The question here is at which pressure the band gap of ScAl2InN4 (P3m1) reaches 2.58 eV, within 0.01 eV. Calculations with HSE03 in the unnamed code are used to answer it. The crystal structures had been relaxed beforehand with PBEsol. Only the settings 0, 1.5, 3 and 4.5 GPa were available for the runs.

At 0 GPa, the first run yields 2.49 eV.

Because the opening run already used the outermost setting and came out too low, the search could move in one direction only. The next run used 3 GPa, with the result 2.55 eV.

According to a linear estimate from the last two runs, the target lies near 4.5 GPa. The closest available setting, 4.5 GPa, gives 2.58 eV.

Since this result is close enough to the target of 2.58 eV, the search ends.